**Search for the strain along [100] under uniaxial stress at which TiNbSi2Ge2 (C2) reaches a given volume per atom**

At which strain along [100] under uniaxial stress does the volume per atom of TiNbSi2Ge2 (C2) reach 14.81 Å³, within 0.01 Å³? Calculations with PBEsol in Quantum ESPRESSO answer this. Each run must use one of the following settings: -1, -0.5, 0, +0.5 and +1 %.

The search starts at 0 % with a result of 14.86 Å³. So far the value is too high. Given that stretching a crystal usually gives it more volume, -0.5 % is run next and produces 14.81 Å³. The tolerance is met, which completes the search after two runs.